We look for a Young's modulus of 395 GPa, within 10 GPa, among 10 crystals that contain carbon. Each candidate gets its own PET-MAD-S 1.6 calculation in UPET. We start from earlier calculations of the formation energy. The table gives it for every candidate.

| candidate | formation energy (eV/atom) |
|---|---|
| TaNbCN (P321) | −0.828 |
| Ga2CS (R3m) | −0.191 |
| Ta2Nb3C2N3 (Amm2) | −1.013 |
| TaSiC2 (P-4m2) | −0.007 |
| GeC (rock salt) | 1.260 |
| SnPb2C3 (Imm2) | 1.197 |
| TaNb4C5 (Amm2) | −0.340 |
| Hf3Ta2NbC6 (C2/m) | −0.947 |
| HfSiC2 (P-4m2) | −0.148 |
| HfTi3CN3 (R3m) | −1.757 |

The choice is guided by earlier results. For crystals that contain carbon, a higher formation energy mostly means a lower Young's modulus.

First comes Ta2Nb3C2N3. The calculated Young's modulus is 437 GPa. This is too high. The next candidate should have a higher formation energy. TaNbCN, at −0.828 eV/atom, gives 396 GPa. This is within the tolerance. The search is complete.